Which of 12 crystals that contain oxygen has an effective electron mass of 0.322 mₑ, within 0.060 mₑ? To answer this, the effective electron mass of one candidate after another is calculated with PBE in SIESTA.

The table below gives the minimum direct gap of each candidate, taken from earlier calculations.

```json
[
  {"candidate": "Li2MgPbP2O8", "structure": "P-3", "minimum direct gap (eV)": 4.8},
  {"candidate": "ZrHf2Pb3O9", "structure": "Cmm2", "minimum direct gap (eV)": 2.5},
  {"candidate": "AlGaCd3SnO8", "structure": "Cm", "minimum direct gap (eV)": 0.6},
  {"candidate": "HfAl2GeO6", "structure": "P4/mmm", "minimum direct gap (eV)": 2.4},
  {"candidate": "Si3GeO8", "structure": "C2", "minimum direct gap (eV)": 4.3},
  {"candidate": "Ba2TaSbO6", "structure": "R-3", "minimum direct gap (eV)": 2.0},
  {"candidate": "KYSn2O6", "structure": "P4/mmm", "minimum direct gap (eV)": 1.2},
  {"candidate": "Lu2TaNbO8", "structure": "C2", "minimum direct gap (eV)": 3.7},
  {"candidate": "Li2AlGaO4", "structure": "C222_1", "minimum direct gap (eV)": 3.8},
  {"candidate": "ZrHfSiGeO8", "structure": "I-4", "minimum direct gap (eV)": 4.1},
  {"candidate": "MgZn2CdO4", "structure": "P3m1", "minimum direct gap (eV)": 0.6},
  {"candidate": "BaSrTi2O6", "structure": "I4mm", "minimum direct gap (eV)": 1.8}
]
```

Previous work on crystals that contain oxygen indicates that a larger minimum direct gap usually accompanies a larger effective electron mass. This relation helps decide which candidate to try next. For Li2AlGaO4, the first candidate, the result is 0.446 mₑ. Since the last result is too high, ZrHf2Pb3O9 is chosen next for its smaller minimum direct gap of 2.5 eV. The calculation gives 0.333 mₑ. This is the crystal the search was looking for, so no further candidates need to be checked.